### CdHgTeSe (P3m1): setting the electron affinity by thickness of a film with (11-20) faces

The aim is to find the thickness of a film with (11-20) faces at which the electron affinity of CdHgTeSe (P3m1) reaches 3.4 eV, to within 0.1 eV. Calculations with PBEsol+D3(BJ) in SIESTA 5.4.2 are used for this. Before the calculations, the structures were relaxed using PBE. The choice of setting is confined to 4.5, 6.8, 9.1 and 11.4 Å.

First run: 4.2 eV at 11.4 Å. An extreme setting was tried first and gave too high a value. The remaining options all lie on one side, so 9.1 Å comes next: 4.1 eV. Moving on in the same direction to 6.8 Å gives 3.9 eV. The last step helped but did not reach the target. The next run, at 4.5 Å, gives 3.4 eV. That meets the target of 3.4 eV within the tolerance, and the search stops after four runs.